Goal: find the biaxial strain in the (0001) plane at which the density of MoSe2 (P6_3/mmc) reaches 7.263 g/cm³, within 0.020 g/cm³. Calculations with PBE+D3(BJ) in GPAW answer this. The settings open to us are limited to -3, -2, -1 and 0 %.

Starting at 0 %: 7.142 g/cm³.

Current result too low, and stretching a crystal usually lowers its density, so the search moves to −1 %. Result: 7.256 g/cm³.

Target reached within the tolerance after two runs, so no further runs are needed.